A search among crystals of space group Pnma for a chosen net spin moment per atom

In this section I look among 13 crystals of space group Pnma for one whose net spin moment per atom is 2.568 μB, to within 0.100 μB. Each candidate was calculated in turn with PBE+U, using VASP.

I begin with the volume per atom of the candidates, known from earlier calculations and given in the table below.

```
candidate  volume per atom (Å³)
GdMgSn                    26.11
NaSrVO4                   15.53
CoPbBO4                   11.62
NaGdGeO4                  14.75
GdLuO3                    13.90
CrAsO4F                   13.31
EuInAg5                   21.83
CrCuSiO4                  10.80
VCoAgO4                   12.41
Gd3CoGe2                  23.20
EuAl2Ge                   22.46
GdCuPbSe3                 25.23
MnPdBO4                   13.67
```

Among crystals of space group Pnma, a larger volume per atom has mostly gone together with a larger net spin moment per atom in earlier results, and I let this guide my choice.

I began with NaSrVO4, for which the net spin moment per atom comes out as 0.000 μB. This is too low, so I turned to a crystal with a larger volume per atom: GdMgSn, whose volume per atom is 26.11 Å³. It gives 2.553 μB. That matches the target of 2.568 μB, and the search among the crystals is complete.